**Biaxial strain in the (001) plane as a means to set the density of Al2Cu (C2/m)**

The aim here is to find the biaxial strain in the (001) plane that gives Al2Cu (C2/m) a density of 4.836 g/cm³, within 0.007 g/cm³. All runs use EAM, in LAMMPS. Runs are available only at -1, -0.5, 0, +0.5 and +1 %.

A first run is made at 0 %. The result is 4.804 g/cm³.

The result so far is too low. Since stretching a crystal usually lowers its density, the next setting is -0.5 %. It gives 4.838 g/cm³. At -0.5 %, the value is 4.838 g/cm³. This meets the target.